The problem is to find the biaxial strain in the (001) plane at which the density of Ta2Co3IrRu2 (C2/m) reaches 14.39 g/cm³, within 0.03 g/cm³. Calculations with PBEsol in VASP are used to answer it. Runs may be carried out at -1.5, -0.75, 0, +0.75 and +1.5 %, and at no other settings.

At 0 %, the initial run gives 14.70 g/cm³. As the value found so far is too high and stretching a crystal usually lowers its density, the search continues with +0.75 %. The result at this setting is 14.54 g/cm³. A straight line through the last two runs reaches the target at about +1.45 %. The nearest available setting is +1.5 %, which gives 14.39 g/cm³. This value is close enough to 14.39 g/cm³, and the search is complete after three runs.

For reference, the table below lists every run described above, in the order in which it was made.

| strain (%) | density (g/cm³) |
|---|---|
| 0 | 14.70 |
| 0.75 | 14.54 |
| 1.5 | 14.39 |